Here is our question. At which strain along [11-20] under uniaxial stress does the volume per atom of ScTe (P6_3/mmc) reach 25.618 Å³, within 0.020 Å³? We answer it with r2SCAN calculations in VASP 6.6.1. Only the following settings can be chosen for a run: -1.5, 0, +1.5 and +3 %.

At 0 %, the first calculation yields 25.496 Å³. The current value is too low. Here the physics helps, since stretching a crystal usually gives it more volume. The next setting is therefore +3 %. It gives 25.764 Å³. Draw a straight line through the last two runs. It reaches the target at about +1.4 %. The nearest available setting is +1.5 %, which gives 25.627 Å³. That is what we wanted. The target of 25.618 Å³ is reached within the tolerance, and the search ends after three runs.